Selection among crystals that contain silicon by density

The task is to find, among 15 crystals that contain silicon, one with a density within 0.200 g/cm³ of 16.505 g/cm³. Each candidate requires a separate PET-OMAD-S calculation in UPET 0.3.1. Known mean atomic mass of the candidates:

\begin{tabular}{lr}
\hline
candidate & mean atomic mass (u) \\
\hline
SiPbP2 (I-42d) & 74.31 \\
WSi2C3 (I-4m2) & 46.01 \\
Ag2HgSiTe4 (I-42m) & 119.35 \\
CaSc2Si2 (P4mm) & 37.23 \\
WMoSi2Ge2 (C2/m) & 80.20 \\
Hf2WMoSi8 (Cmm2) & 71.79 \\
Si5Ge3PbC3 (P3m1) & 50.13 \\
TaVSiGe (Pmmm) & 83.15 \\
Si5Sn (P3m1) & 43.19 \\
Si5Pb (P3m1) & 57.94 \\
Pt6SiGeSn (P-6) & 154.43 \\
SiGeSnN4 (Cc) & 39.35 \\
Ti7TaSiC3 (Cm) & 48.34 \\
HfSiO4 (Cmmm) & 45.10 \\
VWSi4 (C2/m) & 57.85 \\
\hline
\end{tabular}

Rule from earlier results, limited to crystals that contain silicon: a higher mean atomic mass mostly goes with a higher density. This rule guides the choice.

The first candidate is Ti7TaSiC3, with a density of 5.576 g/cm³. Since the value lies below the target, Ag2HgSiTe4 is chosen for its higher mean atomic mass of 119.35 u. It yields 6.434 g/cm³. The value is below the target, which calls for a higher mean atomic mass. Pt6SiGeSn, at 154.43 u, gives 16.454 g/cm³. This crystal is the one sought, and the search ends after three runs.